Identifying a crystal with a given substitution energy among selenium-doped crystals that contain sulfur

To determine which of 10 selenium-doped crystals that contain sulfur has a substitution energy of 0.50 eV (tolerance 0.02 eV), successive PBE+D3(BJ) calculations were performed in the unnamed code, one candidate at a time.

For reference, the previously calculated change in volume per atom of each candidate is given in the table.

```
candidate   crystal structure                      defect  change in volume (%)
BiSb3Te4S2                R3m  Se-doped, cell of 30 atoms                 0.677
TiPdMoS6                   Cm  Se-doped, cell of 45 atoms                 0.481
Zr3Te5S                  P3m1  Se-doped, cell of 36 atoms                −0.435
Nb2WMoS8                 Pmm2  Se-doped, cell of 24 atoms                 0.882
TiReMo2S8                Pmm2  Se-doped, cell of 24 atoms                 1.253
WS2                       R3m  Se-doped, cell of 36 atoms                 0.646
HfNbSnS6                 P3m1  Se-doped, cell of 36 atoms                 0.562
WMo3S8                   Pmm2  Se-doped, cell of 24 atoms                 0.937
Mo4Te3S5                 P3m1  Se-doped, cell of 48 atoms                 0.429
TaS3                   P2_1/m  Se-doped, cell of 48 atoms                 0.594
```

For selenium-doped crystals that contain sulfur, previous calculations indicate that those with a larger change in volume per atom mostly also have a higher substitution energy, and the next candidate was chosen on this basis.

For the first candidate, Se-doped HfNbSnS6, the calculation gave 0.37 eV. With the result below the target, the search moved to Se-doped BiSb3Te4S2, whose change in volume per atom is larger at 0.677 %, and obtained 0.11 eV. Se-doped BiSb3Te4S2 did not follow the expected trend and moved the result away from the target. Since the change in volume per atom evidently does not account for everything, further candidates were calculated. Since the value was too low, Se-doped WMo3S8 was calculated next, its change in volume per atom of 0.937 % being larger. The result was 0.58 eV. Fitting a straight line to the last two results suggests a change in volume per atom of roughly 0.893 %. Se-doped Nb2WMoS8, at 0.882 %, is the closest of the candidates left and gave 0.51 eV. This crystal thus satisfies the target of 0.50 eV and concludes the search.